# Searching among crystals of space group I-4m2 that contain arsenic for a target formation energy

The aim is to find which of 10 crystals of space group I-4m2 that contain arsenic has a formation energy of -0.19 eV/atom, within 0.02 eV/atom. The formation energy is calculated for one candidate at a time with PBEsol in VASP 6.6.1. The mean atomic mass is already known for each candidate and is listed in the table below.

```
candidate   mean atomic mass (u)
Al5As2P3                   37.77
RbMg2AsSe                  57.59
Y2AsPS8                    45.02
Al2GaSb2As                 73.69
Ga3In2As5                  81.34
GaIn2AsP2                  72.71
Al7SbAs6                   54.30
Ga5As2P3                   59.14
In5As2P3                   81.69
GeAs2Te2S2                 77.40
```

Earlier results for crystals of space group I-4m2 that contain arsenic show that those with a higher mean atomic mass mostly have a higher formation energy. This was used to guide the choice of the next candidate. We start with Al7SbAs6, which gives a formation energy of -0.37 eV/atom. This is too low, so a crystal with a higher mean atomic mass is next: Ga5As2P3, whose mean atomic mass is 59.14 u. It gives -0.36 eV/atom. The result is below the target, so we choose a crystal with a higher mean atomic mass, namely GaIn2AsP2 (72.71 u). It gives -0.23 eV/atom. A straight line through the last two results puts the target at a mean atomic mass of about 76.89 u. Of the remaining candidates, GeAs2Te2S2 comes nearest (77.40 u), and it gives 0.08 eV/atom. The last two results give a linear estimate of about 73.32 u for the mean atomic mass. Among the candidates left, Al2GaSb2As is closest with 73.69 u, and its result is -0.19 eV/atom. This crystal is therefore the one the search was looking for.